# Setting the surface energy of Al2RhRu (P4/mmm) by varying the thickness of a film with (110) faces

Which thickness of a film with (110) faces gives Al2RhRu (P4/mmm) a surface energy of 2.417 J/m², within 0.002 J/m²? We address this with PBEsol calculations in GPAW. Calculations are available only at 4.2, 6.3, 8.4 and 10.5 Å.

At 6.3 Å, the first calculation yields 2.421 J/m². This value is too high. One run does not show the direction, so we try 4.2 Å. It gives 2.513 J/m². The step moved the value away from the target. A run at 8.4 Å, on the opposite side, returns 2.416 J/m². This agrees with the target within the tolerance, and the search ends.

The runs described above are collected below in the order performed.

```json
[
  {"thickness (Å)": 6.3, "surface energy (J/m²)": 2.421},
  {"thickness (Å)": 4.2, "surface energy (J/m²)": 2.513},
  {"thickness (Å)": 8.4, "surface energy (J/m²)": 2.416}
]
```